Among 11 crystals of space group Cm, the aim is to find one with a formation energy of -1.439 eV/atom, within 0.050 eV/atom, by calculating the formation energy with PBE in Quantum ESPRESSO for one candidate after another.

The volume per atom of each candidate is known from earlier calculations and is listed below.

```
candidate    volume per atom (Å³)
AlGa2SbAs2                   25.6
MgBeO2                        9.5
AlIn3P4                      24.9
AlBi3O6                      15.0
AlGa5P6                      20.8
Ni3Sn2Bi2                    19.9
MgCuO2                       12.1
NaLi2C3N3O3                  12.7
Mg2CdHgTe4                   35.5
Cd6Te3Se2S                   32.3
In4As3P                      28.8
```

Earlier results for crystals of space group Cm show that those with a larger volume per atom mostly have a higher formation energy, which guides the choice among these candidates.

The search starts with AlIn3P4, which gives -0.328 eV/atom. Since the result is too high, the next candidate has a smaller volume per atom. This is MgCuO2, at 12.1 Å³, and it gives -1.457 eV/atom. The crystal thus meets the target within the tolerance, and the search ended.